Here, 13 films with (010) faces that contain oxygen are candidates for a surface energy of 0.74 J/m², with a tolerance of 0.10 J/m². Their surface energies are calculated singly with PET-MAD-S 1.6, run in UPET, until one fits. The following table gives the mean nearest-neighbour distance for every candidate, taken from earlier calculations.

```
candidate       crystal structure    film  mean nearest-neighbour distance (Å)
NaNO2(010)                   Imm2   8.1 Å                               1.5293
HfO2(010)                P2_12_12   7.7 Å                               1.9959
HfTa2NbO8(010)               Imm2   3.5 Å                               1.9363
Zr2HfTiO8(010)               Cmmm  10.3 Å                               1.9860
MgZn2CdO4(010)               Amm2   4.0 Å                               1.9360
ZrHfO4(010)                  Pmmn   7.2 Å                               2.0189
RhWS2O2(010)                 Cmmm   4.0 Å                               2.1231
IrMoO5(010)                  Amm2   3.9 Å                               1.8532
MgZn3O4(010)                   Cm   4.9 Å                               1.8941
ZrO2(010)                  P2_1/c  10.5 Å                               2.0370
Ta2O5(010)                   Pmmn  13.0 Å                               1.9153
KClO3(010)                 P2_1/m  16.8 Å                               1.7389
VTlO3(010)                   Pbcm  16.4 Å                               1.8896
```

For films with (010) faces that contain oxygen, earlier work suggests a general tendency: where the mean nearest-neighbour distance is larger, the surface energy is mostly higher as well. The search makes use of this.

Beginning with NaNO2(010), the surface energy is found to be 0.43 J/m². The result falls short of the target, and the search turns to a larger mean nearest-neighbour distance. The choice is KClO3(010), at 1.7389 Å, which yields 0.24 J/m². Contrary to expectation, KClO3(010) lies further from the target. The mean nearest-neighbour distance alone does not decide the outcome, and the search goes on. Since the value is too low, the next candidate should have a larger mean nearest-neighbour distance. IrMoO5(010), with 1.8532 Å, gives 0.65 J/m². IrMoO5(010), with 0.65 J/m², is the crystal sought, found after three runs.